The question here is which pressure brings the effective hole mass of Li2La2Ti3O10 (I4/mmm) to 1.324 mₑ, with a tolerance of 0.010 mₑ. The runs were done with PBEsol in VASP. Keep in mind that runs can be done only at 0, 4, 8 and 12 GPa.

The search begins with a run at 0 GPa, which gives 1.450 mₑ. Since the first run already used a setting at the edge of the range and gave too high a value, only one direction is left. The run with 8 GPa gives 1.265 mₑ.

From the last two runs, a linear estimate places the target at about 5.4 GPa. At 4 GPa, the nearest available setting, we obtain 1.330 mₑ. That meets the target: at 4 GPa, the result is 1.330 mₑ, after three runs in all.

Here is the full list of runs, kept in the order in which they were made.

| pressure (GPa) | hole mass (mₑ) |
|---|---|
| 0 | 1.450 |
| 8 | 1.265 |
| 4 | 1.330 |